The question is which biaxial strain in the (001) plane gives ZrHf2Si4SnO16 (Immm) a band gap of 2.111 eV, within 0.010 eV. Runs at several settings with PBEsol in SIESTA answer it. These calculations start from structures that had already been relaxed with PBE. For reference, the available settings are -3.6, -2.4, -1.2 and 0 %, and no others.

The search starts at −2.4 %, with a result of 2.021 eV. The first value falls short of the target. A second run at −1.2 % shows the direction of change and gives 1.939 eV.

From the last two runs, a linear estimate gives roughly −3.7 %. The next run is at −3.6 %, the nearest available setting, with a result of 2.110 eV. With this, the target of 2.111 eV is reached within the tolerance, and no further runs are needed.